## Finding a crystal with a target effective electron mass among crystals of space group P3_121

Which of the 12 crystals of space group P3_121 has an effective electron mass within 0.010 mₑ of 0.670 mₑ? I calculated the candidates in turn with PBE, using VASP.

From earlier calculations, the band gap is already available for all candidates:

| candidate | band gap (eV) |
|---|---|
| SiO2 | 5.670 |
| TiO2 | 3.328 |
| GaAsO4 | 3.056 |
| AlSbO4 | 2.639 |
| BSbO4 | 2.246 |
| BeF2 | 8.277 |
| GaPO4 | 4.406 |
| AlAsO4 | 3.871 |
| GaSbO4 | 2.154 |
| GaBiO4 | 0.980 |
| SnO2 | 1.845 |
| AlPO4 | 5.612 |

Earlier results for crystals of space group P3_121 show that those with a larger band gap mostly also have a larger effective electron mass, and this is used to guide the choice of candidates. The first candidate is SiO2, with a calculated effective electron mass of 0.505 mₑ. That is too low, so the next candidate should have a larger band gap: BeF2, at 8.277 eV. It gave 0.663 mₑ. This crystal is therefore the one that was sought.